**Finding the strain along [11-20] under uniaxial stress that gives AlN (wurtzite) a chosen volume per atom**

This search looks for the strain along [11-20] under uniaxial stress that gives AlN (wurtzite) a volume per atom of 10.50 Å³. The tolerance is 0.01 Å³. Each run uses rev-vdW-DF2 in CP2K. Only -2.25, -1.5, -0.75 and 0 % can be used. Other settings are not available for runs.

At 0 %, the first calculation gives 10.59 Å³. So far the result is too high. Since stretching a crystal usually gives it more volume, the search moves to −0.75 %. That run gives 10.55 Å³. A straight line through the last two runs reaches the target at about −1.69 %. The nearest available setting is −1.5 %. It gives 10.50 Å³. This lies within the tolerance. The search took three runs.